Which of 14 crystals of space group Cm has a minimum direct gap of 2.65 eV, within 0.09 eV? To answer this, the minimum direct gap was calculated one candidate at a time using PBEsol in GPAW 26.7.0. The crystal structures used here had already been relaxed with LDA before these calculations were carried out. The following table gives the mean atomic mass of each candidate, which was known before the search.

| candidate | mean atomic mass (u) |
|---|---|
| AlGa2InAs4 | 72.62 |
| AlB5N6 | 13.76 |
| TiZnWO6 | 43.68 |
| Al3B5N8 | 15.44 |
| MgZnO2 | 30.42 |
| GaAlAs2 | 61.64 |
| AlIn2As2P | 72.91 |
| TiZnMoO6 | 33.91 |
| Al3GaSbAs3 | 62.15 |
| Ge4SN4O | 39.46 |
| GaInS3 | 56.14 |
| TiZnTeO6 | 37.43 |
| Cs2Ge2Br3Cl3 | 75.71 |
| Ga3AlAs4 | 66.98 |

For crystals of space group Cm, earlier results indicate that a higher mean atomic mass usually goes together with a smaller minimum direct gap. This helped in deciding which candidate to try.

1. The first calculation was done for MgZnO2, and the result is 1.93 eV.
2. This is too low, so the next candidate should have a lower mean atomic mass: Al3B5N8, with a mean atomic mass of 15.44 u, which gives 2.73 eV.

That is within the tolerance, which identifies this crystal as the one being searched for.